This search looks for a crystal with a density of 9.420 g/cm³, within 0.300 g/cm³, among 10 crystals of two elements. The density is calculated with rev-vdW-DF2 in VASP, one candidate at a time.

The search uses the known mean atomic mass of each candidate, given below.

| candidate | structure | mean atomic mass (u) |
|---|---|---|
| MnCo3 | Cu3Au type | 58 |
| WSe2 | Pa-3 | 114 |
| TiCd | P4/nmm | 80 |
| SrS | rock salt | 60 |
| CrCl3 | C2/m | 40 |
| NaCl | rock salt | 29 |
| NiTe | R-3m | 93 |
| SnS | P4/nmm | 75 |
| CrS2 | CdI2 type | 39 |
| GeH4 | Cmcm | 15 |

Earlier results for crystals of two elements show that those with a higher mean atomic mass mostly have a higher density. This guides the choice of candidates.

The first calculation is for TiCd. The density is 7.139 g/cm³.

The value falls short of the target. A crystal with a higher mean atomic mass is chosen next: WSe2, at 114 u. It gives 9.473 g/cm³.

The target of 9.420 g/cm³ is met by this crystal. The search stops after two runs.